**A search among crystals of four elements for a given volume per atom**

Calculations with r2SCAN in VASP 6.6.1, one candidate at a time, are to find which of 11 crystals of four elements has a volume per atom of 30.120 Å³ within 0.700 Å³. For all candidates, the mean atomic mass is known in advance:

| candidate | structure | mean atomic mass (u) |
|---|---|---|
| Sr2HfSnO6 | P4/mbm | 57 |
| ZrHf2NbN4 | P-6m2 | 75 |
| AlBPN | P3m1 | 21 |
| Ba2NbInO6 | P4/mmm | 58 |
| Ta2W3C2N3 | Amm2 | 98 |
| HfGeSn2Sb4 | Cm | 122 |
| Ba2SrTeO6 | R-3 | 59 |
| HfTa3Al2C2 | P3m1 | 100 |
| CdSnTeSe | Ima2 | 109 |
| CuAg2AsS4 | I-42m | 60 |
| MgWPb2O6 | Fm-3m | 72 |

For crystals of four elements, earlier results show that a higher mean atomic mass mostly goes with a larger volume per atom, and this guides the choice.

The search starts with MgWPb2O6, which gives 12.684 Å³. Since the result is too low, HfGeSn2Sb4 is taken next, with its higher mean atomic mass of 122 u. It gives 35.841 Å³. Drawn through the last two results, a straight line meets the target at a mean atomic mass of about 110 u. Nearest among those left is CdSnTeSe, at 109 u. It yields 29.337 Å³. The search ends here. Its guiding rule and the values found so far require a mean atomic mass between 109 u and 122 u, a range that none of the untried candidates occupies. The closest value, 29.337 Å³, was found for CdSnTeSe.